### Finding the pressure that gives AlGa6SbAs6 (Cm) a set mean nearest-neighbour distance

At which pressure would the mean nearest-neighbour distance of AlGa6SbAs6 (Cm) come to 2.4444 Å, within 0.0020 Å? We answered this with LDA runs in SIESTA. Runs were possible only at 0, 1, 2 and 4 GPa.

The first run, at 0 GPa, gave 2.4561 Å.

So far the value had been too high. As pressure usually brings the atoms closer together, the search continued at 1 GPa, where the result was 2.4450 Å. This was within the tolerance, and the search ended after two runs.